Using TPSS in Quantum ESPRESSO, we searched for the pressure at which the minimum direct gap of TiMnO3 (R3c) came to 1.464 eV, within 0.006 eV. Before these calculations, all structures had been relaxed with r2SCAN. Calculations could be done only for the settings 0, 2, 4 and 8 GPa, and no values between or beyond these were available.

I started at 0 GPa, which gave 1.520 eV. With the first result too high at the outermost setting, only one direction was left to search. I then ran 2 GPa, and it gave 1.491 eV.

A linear estimate based on the last two runs gave about 3.9 GPa. The run at the nearest available setting, 4 GPa, gave 1.461 eV. This met the target of 1.464 eV within the tolerance, so the search was complete.